Matching a target mean nearest-neighbour distance in Ti4MoN5 (C2/m) by varying the thickness of a film with (100) faces

The task is set for Ti4MoN5 (C2/m). At which thickness of a film with (100) faces does its mean nearest-neighbour distance come to 1.94 Å, within 0.01 Å? Calculations with PET-MAD-S 1.6 in UPET are used to answer this. No settings other than 4.3, 8.6, 12.9 and 17.2 Å can be used for the runs.

First, 8.6 Å is tried. It gives 2.00 Å. Too high a value is obtained. One run does not show the direction. A second run is therefore made at 4.3 Å, with 1.94 Å. The result is close enough to 1.94 Å, and the search is complete.